**Matching a target maximum zone-centre phonon frequency without LO shift within crystals of space group Pm that contain phosphorus**

We search among 9 crystals of space group Pm that contain phosphorus for a crystal with a maximum zone-centre phonon frequency without LO shift of 321.9 cm⁻¹, within 20.0 cm⁻¹. We calculate the maximum zone-centre phonon frequency without LO shift for one candidate at a time with PET-OMat-S in UPET. We list the bulk modulus of all candidates, taken from earlier calculations, in the table below.

| candidate | bulk modulus (GPa) |
|---|---|
| Al4B4P3N5 | 160.16 |
| AlIn2PN2 | 97.95 |
| In4Sb2AsP | 43.69 |
| Zr4Sb5P3 | 76.26 |
| Ga8As3P5 | 67.64 |
| Al4In4P3N5 | 105.06 |
| Ta2WMoP4 | 176.28 |
| GaIn3Sb2AsP | 46.11 |
| Ga4SbAs2P | 57.31 |

For crystals of space group Pm that contain phosphorus, a higher bulk modulus mostly goes with a higher maximum zone-centre phonon frequency without LO shift in earlier results. We use this trend to choose the next candidate.

Our first calculation, for Ga8As3P5, gives 352.2 cm⁻¹. Since the result is too high, the next candidate has a lower bulk modulus. GaIn3Sb2AsP (46.11 GPa) gives 299.8 cm⁻¹. A straight line through the last two results puts the target at a bulk modulus of about 55.19 GPa. Of the remaining candidates, Ga4SbAs2P comes closest (57.31 GPa) and gives 321.4 cm⁻¹. This crystal is therefore the one we look for, and the search ends.